Aim: find which of 13 crystals of space group Im-3m reaches a transverse speed of sound of 1.22 km/s, give or take 0.08 km/s. Method PET-OMAD-S, program UPET, one crystal at a time. From earlier calculations I already have the mean nearest-neighbour distance of each candidate:

| candidate | mean nearest-neighbour distance (Å) |
|---|---|
| Al4Co3Os | 2.49 |
| Y3ScAg4 | 3.06 |
| Sr3CaPb12 | 3.45 |
| Al4CoRu3 | 2.55 |
| Al4Ni3Os | 2.51 |
| AlGa3Ir4 | 2.61 |
| Sc4AgRh3 | 2.79 |
| AlRu4Si3 | 2.53 |
| V3Rh12Sb | 2.63 |
| AgTe3 | 3.01 |
| Al3Ru4Ge | 2.57 |
| Al4RhIr3 | 2.58 |
| Ti4Fe3Re | 2.57 |

Among crystals of space group Im-3m, a larger mean nearest-neighbour distance has mostly gone with a lower transverse speed of sound in earlier results, so I let the mean nearest-neighbour distance guide my choice.

1. I begin with Al4CoRu3 and get 3.77 km/s.
2. Since the value is too high, I pick Y3ScAg4, whose mean nearest-neighbour distance is larger at 3.06 Å. Result: 2.00 km/s.
3. The result is too high. Next is Sr3CaPb12, with a mean nearest-neighbour distance of 3.45 Å, which is larger. It gives 1.27 km/s.

This crystal meets the target of 1.22 km/s, and the search is over.